# Tuning the volume per atom of Lu2YSc3O9 (P3m1) by biaxial strain in the (0001) plane

For Lu2YSc3O9 (P3m1), the volume per atom depends on the biaxial strain in the (0001) plane. This search finds the biaxial strain in the (0001) plane that gives a volume per atom of 12.4 Å³, within 0.1 Å³. The calculations are done with r2SCAN in VASP. The available settings are limited to -3, -1.5, 0, +1.5 and +3 %.

The starting setting is +1.5 %. The calculated value there is 12.2 Å³. The value so far is too low. Since stretching a crystal usually gives it more volume, the next setting is taken from the side this points to. That setting is +3 %. It gives 12.4 Å³. The target of 12.4 Å³ is reached within the tolerance. The search stops after two runs.